The aim is to find which of 11 crystals of space group P4/mmm has a band gap of 3.596 eV, within 0.040 eV. The band gap is calculated for one candidate at a time with HSE06@PBE in GPAW 26.7.0. Before these calculations, the structures were relaxed with a different method, r2SCAN. The following table gives the known mean atomic mass of each candidate.

| candidate | mean atomic mass (u) |
|---|---|
| BaMgSn2O6 | 49.50 |
| RbHf2GaO6 | 60.82 |
| BaZrAl2O6 | 37.85 |
| BaSr2Sn3O9 | 54.18 |
| MgHfAl2O6 | 35.28 |
| CaTaNO2 | 53.41 |
| K2PtCl4 | 59.30 |
| K2PtBr4 | 84.70 |
| Mg3ZnO4 | 25.29 |
| ZrSnPb2O6 | 72.03 |
| K2PtF4 | 49.90 |

The choice was guided by earlier results for crystals of space group P4/mmm, among which those with a higher mean atomic mass mostly have a smaller band gap. For the first candidate, MgHfAl2O6, the result is 3.821 eV. This is too high, so a crystal with a higher mean atomic mass is next: BaZrAl2O6, whose mean atomic mass is 37.85 u. It gives 3.586 eV. The search stopped here, since this crystal gives the required value within the tolerance.